We look for the isotropic strain that gives Al (fcc) a volume per atom of 14.90 Å³, within 0.10 Å³. Each run is a PBEsol calculation in the unnamed plane-wave code. Runs were possible at a fixed set of settings only. These were -2.85, 0, +1.66 and +2.58 %.

The first run is at 0 %. It gives 16.17 Å³.

The current value is too high. Here the physics helps, since a stretched lattice has more volume per atom. The next setting is therefore -2.85 %. It gives 14.84 Å³.

This is close enough to the target of 14.90 Å³. The search stops after two runs.

The runs suggest, by interpolation, that 14.90 Å³ itself is reached at about -2.721 %.